Adjusting the share of Si replaced by C to reach a target volume per atom in Si (diamond)

A value of the share of Si replaced by C is looked for at which the volume per atom of Si (diamond) lies within 0.700 Å³ of 14.715 Å³. The calculations are done in GPAW with PBEsol. Calculations can be run only at the following settings: 0, 25, 50, 75 and 100 %.

The first run is made at 100 %, and a value of 5.598 Å³ is obtained.

A value that is too low was found at the first setting, which lies at the edge of the available range. All remaining candidates are on one side of it. 75 % is therefore chosen, and the result is 7.948 Å³.

A linear estimate from the last two runs puts the target at about 3 %. Since the nearest setting that can be used is 0 %, the next run is made there. It gives 20.128 Å³.

The next setting is found with a straight line through the last two runs, which meets the target at about 33 %. At 25 %, the nearest setting available, a value of 14.609 Å³ is obtained.

The result is close enough to the target, 14.715 Å³, and no further runs are needed. In total, four runs were made.

All runs described above are listed in the table below, in the order in which they were made.

```
share replaced (%),volume per atom (Å³)
100,5.598
75,7.948
0,20.128
25,14.609
```